Runs with SevenNet-0+D3(BJ) in SevenNet are used to find the share of Sn replaced by Si that brings the volume per atom of SnO2 (Pbcn) to 9.777 Å³, within 0.400 Å³. Calculations are available only at 0, 25, 75 and 100 %.

The first run, at 75 %, gives 8.780 Å³.

The result lies below the target, and one run cannot tell which way to move. Trying 0 % gives 12.170 Å³.

Between 0 % and 75 % the target must be crossed, so 25 % comes next. It gives 10.989 Å³.

The neighbouring settings 25 % and 75 % bracket the target of 9.777 Å³, but neither result lies within the tolerance. The closest is 75 %, with 8.780 Å³. A straight line between the two results reaches the target at about 52 %.

For reference, the runs are listed below in the order they were made.

```
share replaced (%)  volume per atom (Å³)
75                                 8.780
0                                 12.170
25                                10.989
```